Which of the crystals of three elements reaches a chosen basal-plane thermal expansion coefficient at 300 K

The task is to find, among 9 crystals of three elements, a crystal with a basal-plane thermal expansion coefficient at 300 K of 12.7 ×10⁻⁶/K within 0.2 ×10⁻⁶/K. We use LDA in VASP and treat the candidates one by one. Earlier calculations give the Debye temperature of each candidate, as the following table lists.

| candidate | elastic Debye temperature (K) |
|---|---|
| Sr2NCl | 340 |
| NaInO2 | 477 |
| NaYS2 | 378 |
| CuScO2 | 458 |
| Ca2PI | 293 |
| ZnGeN2 | 611 |
| CdGeN2 | 497 |
| Ba2NCl | 229 |
| Ca2AsI | 260 |

The choice of the next candidate follows a trend seen in earlier results for crystals of three elements: a higher Debye temperature mostly comes with a smaller basal-plane thermal expansion coefficient at 300 K. We begin with Ca2PI, which gives 14.6 ×10⁻⁶/K. We are above the target and move to NaYS2, whose Debye temperature of 378 K is higher. This gives 11.7 ×10⁻⁶/K. A straight line through the last two results puts the target at a Debye temperature of about 349 K. Among the remaining candidates, Sr2NCl comes nearest (340 K), and it gives 12.7 ×10⁻⁶/K. The result meets the target of 12.7 ×10⁻⁶/K, so this crystal is the one sought.